## Matching a target substitution energy within a set of chlorine-doped crystals

Target: a substitution energy of 3.9 eV, within 0.2 eV, among 11 chlorine-doped crystals. Each candidate is calculated in turn with PET-MAD-S 1.6 in UPET.

Values of distance to the site's neighbours from earlier calculations are given for each candidate in the table below.

```
candidate   crystal structure                             defect  mean distance to neighbours (Å)
WN                    WC type         Cl-doped, cell of 36 atoms                           2.4233
Ti4TeSe3S4                  –  Cl-doped, sheet, cell of 36 atoms                           2.6057
InN                  wurtzite         Cl-doped, cell of 36 atoms                           2.6173
WMoN2                    P3m1         Cl-doped, cell of 32 atoms                           2.3860
SnTe                rock salt         Cl-doped, cell of 32 atoms                           3.2477
Cu3Se2S                  Cmcm         Cl-doped, cell of 36 atoms                           2.4972
Nb2WCN2                  P3m1         Cl-doped, cell of 24 atoms                           2.3753
In2TeC                    R3m         Cl-doped, cell of 28 atoms                           2.9108
Cu3AsSe4                I-42m         Cl-doped, cell of 32 atoms                           2.5412
Nb5C2N3                 P-6m2         Cl-doped, cell of 40 atoms                           2.3871
In2IBr                   Amm2         Cl-doped, cell of 24 atoms                           2.7701
```

Among chlorine-doped crystals, a larger distance to the site's neighbours has mostly gone with a lower substitution energy in earlier results. The choice is guided by this.

1. The first candidate is Cl-doped In2IBr, with a substitution energy of −0.2 eV.
2. The value lies below the target. A smaller distance to the site's neighbours is therefore sought, and Cl-doped Nb2WCN2, at 2.3753 Å, gives 3.8 eV.

This crystal matches the target, so the search is stopped. Total: two runs.